Out of 8 crystals of space group P4/mbm that contain fluorine, one with a volume per atom of 31.3 Å³ is sought, within 0.9 Å³. Each candidate is calculated in turn with PBEsol in VASP 6.6.1. The mean atomic mass of every candidate is known beforehand:

| candidate | mean atomic mass (u) |
|---|---|
| Cs4IClF2 | 91.5 |
| Cs2ClF | 80.1 |
| Cs2BrF | 91.2 |
| Tl3GeF7 | 74.4 |
| Tl3SiF7 | 70.4 |
| KAlF4 | 23.7 |
| RbAlF4 | 31.4 |
| Cs2IF | 102.9 |

Previous results for crystals of space group P4/mbm that contain fluorine suggest a link: a higher mean atomic mass mostly comes with a larger volume per atom. The choice of candidates follows this.

The first calculation, for Tl3GeF7, gives 17.0 Å³.

Since the value is too low, Cs4IClF2 is chosen next for its higher mean atomic mass, 91.5 u. It gives 35.5 Å³.

By a linear estimate from the last two results, the target lies near a mean atomic mass of 87.6 u. The closest candidate left is Cs2BrF (91.2 u). It gives 34.1 Å³.

The value lies above the target, so the next candidate needs a lower mean atomic mass. Cs2ClF, with 80.1 u, gives 30.9 Å³.

This crystal meets the target, which ends the search after four runs.